Question: which strain along [1-100] under uniaxial stress brings the Fermi velocity of AlCu (WC type) to 8.607 ×10⁵ m/s, within 0.020 ×10⁵ m/s? We use PBE calculations in VASP to find out. Pick the setting from this list: -1, 0, +1 and +2 %. Other values cannot be run.

Run 1 is at -1 %. We get 8.290 ×10⁵ m/s. The first run used the setting at one end of the range, and its value is too low. Only settings on one side are left. The next run uses +1 %. It gives 8.475 ×10⁵ m/s.

We draw a straight line through the last two results. It meets the target at about +2.4 %. We run at +2 %, the closest setting we have, and get 8.619 ×10⁵ m/s. This is within the tolerance, so the search ends.